This search looks for a density of states near the Fermi level of 0.455 states/eV per atom, within 0.010 states/eV per atom, among 9 crystals of space group Fmmm. Each candidate is calculated in turn with PW91 in FLEUR. The crystal structures were relaxed beforehand with PBE. For guidance, the known mean atomic mass of each candidate appears below.

```
candidate  mean atomic mass (u)
TaW2                        183
FeCoB                        42
WMo2                        125
NbMo2                        95
FePtB                        87
FeNiB                        42
Fe2Co                        57
MnFeB                        41
GeSn                         96
```

Earlier results for crystals of space group Fmmm show that a higher mean atomic mass mostly goes with a lower density of states near the Fermi level. This trend guides the choice of candidates.

Fe2Co is calculated first. The result is 0.678 states/eV per atom. Since the value is above the target, we try WMo2, with a higher mean atomic mass of 125 u. This gives 0.556 states/eV per atom. We draw a straight line through the last two results. It places the target near a mean atomic mass of 181 u. The nearest remaining candidate, TaW2 at 183 u, gives 0.456 states/eV per atom. The target, 0.455 states/eV per atom, is thus met by this crystal. In total the search took three runs.